Search over pressure for a target lattice parameter b of Zr3Si3N8 (C2)

At which pressure does the lattice parameter b of Zr3Si3N8 (C2) come to 7.3367 Å? The tolerance is 0.0050 Å. Runs are done with r2SCAN in VASP. Calculations can be done for 0, 4, 8 and 12 GPa and for no other settings.

First setting 12 GPa. The value comes out as 7.2659 Å. The value so far is too low. It is known that pressure usually shortens the lattice parameters. So the next setting is 4 GPa. It gives 7.3373 Å. The target was 7.3367 Å. This result is within the tolerance. No further runs are needed. An interpolated estimate for exactly 7.3367 Å: about 4.07 GPa.